We have 10 crystals that contain vanadium to choose from. We want one with a formation energy of -0.68 eV/atom, give or take 0.07 eV/atom. Each candidate is calculated in turn with PBEsol in VASP 6.6.1.

From earlier calculations, each candidate has a known mean nearest-neighbour distance. The table collects them.

| candidate | structure | mean nearest-neighbour distance (Å) |
|---|---|---|
| VPb2BiO6 | Pmm2 | 2.017 |
| VWN2 | Pmm2 | 2.106 |
| Ti4VN5 | Immm | 2.080 |
| VFeB | P-62m | 2.147 |
| NbVN2 | Imm2 | 2.117 |
| TaVO4 | P-42_1m | 1.968 |
| VNi3 | I4/mmm | 2.460 |
| Zr5VC4 | P-3m1 | 2.218 |
| VO2 | P4_2/mnm | 1.907 |
| Ti3VN4 | Pm-3m | 2.088 |

Among crystals that contain vanadium, a larger mean nearest-neighbour distance mostly goes with a higher formation energy, according to earlier results. That helps us pick the next candidate. We start with Ti4VN5. The result is -1.80 eV/atom. This is too low, so we go to a crystal with a larger mean nearest-neighbour distance. That is Zr5VC4, with 2.218 Å. Its result is -0.64 eV/atom. It meets the target within the tolerance. We have found our crystal.